**How the pressure must be set to reach the wanted density in Pt (diamond)**

Problem: at which pressure does the density of Pt (diamond) reach 14.48 g/cm³, to within 0.06 g/cm³? This is answered by calculations with PBE in the unnamed plane-wave code. Only -2, -1, 0, 0.3, 0.7, 1.5, 3, 5, 7.5 and 10 GPa may be used as settings for the runs.

Starting at 0 GPa, the calculation gives 13.45 g/cm³. The value so far is too low. Since pressure raises the density, the next setting to try is 0.3 GPa, which gives 13.49 g/cm³. Linearly, the target would lie at about 7.72 GPa. The closest setting available is 7.5 GPa. It gives 14.23 g/cm³. A linear estimate from the last two runs puts the target near 9.93 GPa. We take the closest setting, 10 GPa, and obtain 14.45 g/cm³. This falls within the tolerance, which ends the search.

The runs described above are collected in the following table, in the order they were performed.

| pressure (GPa) | density (g/cm³) |
|---|---|
| 0 | 13.45 |
| 0.3 | 13.49 |
| 7.5 | 14.23 |
| 10 | 14.45 |